# Identifying a crystal of suitable substitution energy among silicon-doped crystals

The search covers 8 silicon-doped crystals and seeks a substitution energy of 1.093 eV, within 0.050 eV. The substitution energy of each candidate is calculated separately with MACE-MPA-0 in MACE 0.3.16.

Earlier calculations provide the change in volume per atom for all candidates. These values are collected below.

```
candidate    crystal structure                      defect  change in volume (%)
Al4Ga4As3P5                 Cm  Si-doped, cell of 32 atoms                 0.775
Al2Cu                CdI2 type  Si-doped, cell of 27 atoms                -0.694
In3SbAs2                 I-4m2  Si-doped, cell of 30 atoms                -1.977
Al6Sb3As2P                P3m1  Si-doped, cell of 48 atoms                -1.166
Al2Ga2SbAs3               Amm2  Si-doped, cell of 48 atoms                -0.371
Hf2SN2                P6_3/mmc  Si-doped, cell of 30 atoms                 2.484
Fe6Ge2B                  P-62m  Si-doped, cell of 27 atoms                -1.196
Al2GaN3                   P3m1  Si-doped, cell of 24 atoms                 0.076
```

Within silicon-doped crystals, earlier results link a larger change in volume per atom to a higher substitution energy in most cases. The candidates are chosen accordingly.

First, Si-doped Al6Sb3As2P is calculated, giving a substitution energy of 0.639 eV.

This result is too low, so the next candidate has a larger change in volume per atom: Si-doped Al2Cu, with -0.694 %. It gives 0.380 eV.

Against the rule of thumb, the result for Si-doped Al2Cu lies further from the target. The change in volume per atom alone does not determine the outcome, so the search proceeds. To raise the value, the next candidate is Si-doped Al2GaN3, with a larger change in volume per atom of 0.076 %. Its result is 1.106 eV.

This crystal matches the target 1.093 eV, so the search stops here after three runs.